# A wanted work function and where to find it among films with (001) faces that contain oxygen

The question is which of 15 films with (001) faces that contain oxygen has a work function of 4.5 eV within 0.2 eV. To answer it, we calculate the work function with PBEsol in the unnamed plane-wave code, taking the candidates one by one. Before starting, we list the mean nearest-neighbour distance of each candidate, which is known from earlier calculations.

\begin{tabular}{lrrr}
\hline
candidate & crystal structure & film & mean nearest-neighbour distance (Å) \\
\hline
RuO2(001) & rutile & 6.2 Å & 1.853 \\
Sr2CrO4(001) & I4/mmm & 18.8 Å & 2.081 \\
AlWO4(001) & P2\_1/c & 10.0 Å & 1.860 \\
Rh2WO6(001) & P4\_2/mnm & 9.0 Å & 1.909 \\
EuO(001) & rock salt & 9.9 Å & 2.396 \\
CuWO4(001) & P2/c & 7.5 Å & 1.815 \\
Na2LiNi3O6(001) & P-1 & 12.4 Å & 1.952 \\
Sr2AlO4(001) & I4/mmm & 6.2 Å & 2.094 \\
WO2(001) & rutile & 8.0 Å & 1.961 \\
SrNiO2(001) & Cmcm & 3.7 Å & 1.964 \\
CoNi2O3(001) & Immm & 4.5 Å & 1.934 \\
LaRhO3(001) & Pnma & 8.1 Å & 2.076 \\
BaSrVO4(001) & – & 13 Å, Ba at the surface & 2.108 \\
AuO(001) & C2/c & 10.2 Å & 1.972 \\
Sr2VO4(001) & I4/mmm & 18.8 Å & 2.091 \\
\hline
\end{tabular}

Since earlier results for films with (001) faces that contain oxygen mostly pair a larger mean nearest-neighbour distance with a smaller work function, we can use the mean nearest-neighbour distance to steer the search among these candidates.

For the first candidate, Sr2VO4(001), the work function comes to 1.8 eV.

Since the value is too low, the search turns to a smaller mean nearest-neighbour distance, choosing RuO2(001) (1.853 Å). It gives 4.5 eV.

The result lies close enough to the target of 4.5 eV, and this crystal is therefore the one sought.